The question is what biaxial strain in the (110) plane brings the volume per atom of GaAs (zinc blende) to 22.56 Å³, give or take 0.06 Å³. It is settled by PBEsol calculations in VASP 6.6.1. Calculations are limited to -1, 0, +1 and +2 %.

The search begins at 0 %, which gives 22.67 Å³. −1 % is tried next because the value so far is too high and stretching a crystal usually gives it more volume. The result is 22.35 Å³. The results for −1 % and 0 % lie on either side of 22.56 Å³. These are adjacent settings, so there is nothing left to try, and neither is within the tolerance. Of the two, 0 % comes closer with 22.67 Å³. Interpolating linearly gives about −0.3 % for the target.